## Adjusting the lattice parameter a of ScHf2Nb (Pmm2) by varying the share of Hf replaced by Na

Which share of Hf replaced by Na brings the lattice parameter a of ScHf2Nb (Pmm2) to 3.125 Å, within 0.002 Å, was established by successive PBE calculations with VASP. Calculations are available only at 0, 6.25, 12.5 and 25 %, so the search is confined to these settings.

At 0 %, the initial run yields 3.118 Å.

With the first run placed at one end of the range of settings and its result too low, the remaining candidates all lay on one side, and the following run, at 6.25 %, gave 3.126 Å. That result falls within the tolerance, which brought the search to an end.